We want the density of ZrN (rock salt) to come to 6.89 g/cm³, within 0.02 g/cm³, by changing the biaxial strain in the (001) plane. Calculations with PBE in CP2K 2026.2 show when it does. The choice is limited to 0, +1.2, +2.4 and +3.6 %, the only settings at which runs can be made.

The search begins at +3.6 %, which gives 6.75 g/cm³. The current value is too low. Since stretching a crystal usually lowers its density, we choose +2.4 %, and the result is 6.88 g/cm³. That is close enough to the target of 6.89 g/cm³, and we are done after two runs.